Runs with PBE+D3(BJ) in VASP are used to find the biaxial strain in the (0001) plane at which MoSe2 (P6_3/mmc) reaches a band gap of 0.70 eV. A deviation of up to 0.01 eV is accepted. Calculations can be done for -3, -1.5, 0, +1.5 and +3 % and for no other setting.

At 0 %, the first run yields 0.73 eV. This lies above the target. A second run at −3 % should show which way to go. It yields 0.82 eV.

Drawing a straight line through the last two results gives about +1.0 %. The nearest setting we can use is +1.5 %. There the value is 0.70 eV. This result meets the target. The search stops after three runs.